## Screening of crystals that contain magnesium for a target formation energy

The question addressed is which of 12 crystals that contain magnesium has a formation energy of -0.44 eV/atom, within 0.08 eV/atom. The formation energy is calculated one candidate at a time with PBEsol in VASP.

Earlier calculations provide the mean nearest-neighbour distance of every candidate, as shown below.

```
candidate       structure  mean nearest-neighbour distance (Å)
Mg4MnO5            I4/mmm                                2.103
Mg6Bi3Sb               Cm                                2.920
Mg3Cd4Te6Se            Cm                                2.739
Mg3HgTe2SeS          P3m1                                2.600
Mg3TeO6               R-3                                1.961
Mg3As2              Pn-3m                                2.669
MgCr4S6               R-3                                2.352
Mg2SnPb2S5            R3m                                2.748
CaMg2Hg3O6           C2/m                                2.037
Mg2GeSnO6            C2/m                                1.986
MgZn3Te4            I-42m                                2.649
Mg2Hg2GePb3As8         C2                                2.580
```

For crystals that contain magnesium, it is known from earlier results that a larger mean nearest-neighbour distance mostly goes with a higher formation energy. Candidates are chosen with this in mind.

A first calculation was made for Mg2GeSnO6, giving -2.10 eV/atom.

Since the result was too low, MgZn3Te4 was chosen next for its larger mean nearest-neighbour distance of 2.649 Å. A value of -0.49 eV/atom was obtained.

The result matches the target, -0.44 eV/atom, and this crystal is accepted. The search is completed after two runs.